Search over strain along [0001] under uniaxial stress for a set volume per atom in ZnIn2SnO6 (R3)

This entry looks for the strain along [0001] under uniaxial stress at which ZnIn2SnO6 (R3) has a volume per atom of 12.18 Å³, within 0.02 Å³. The runs use PBEsol in VASP 6.6.1. The choice of setting is limited to -2.4, -1.2, 0, +1.2 and +2.4 %.

The first run, at 0 %, gives 12.10 Å³.

The value so far is too low. It is known that stretching a crystal usually gives it more volume. The next setting is therefore +1.2 %. It gives 12.17 Å³. This is within the tolerance of the target. The search ends.